We ask at which strain along [010] under uniaxial stress the density of states near the Fermi level of ZrHfCo4Si4 (Cmmm) reaches 0.509 states/eV per atom, within 0.003 states/eV per atom, and answer this with calculations using PBE in FLEUR MaX-R8.1. Runs are available at -3, -1.5, 0, +1.5 and +3 % and at no other settings.

A first run at 0 % returns 0.532 states/eV per atom. We need a second point to find the direction, as the result is too high. At -3 %, the calculation yields 0.608 states/eV per atom.

A straight line through the last two runs reaches the target at about +0.9 %. The nearest available setting is +1.5 %, and it gives 0.509 states/eV per atom. The value now falls within the tolerance, which ends the search after three runs.

For reference, the table below gives the full sequence of runs described so far.

| strain (%) | DOS within 0.2 eV of the Fermi level (states/eV per atom) |
|---|---|
| 0 | 0.532 |
| -3 | 0.608 |
| 1.5 | 0.509 |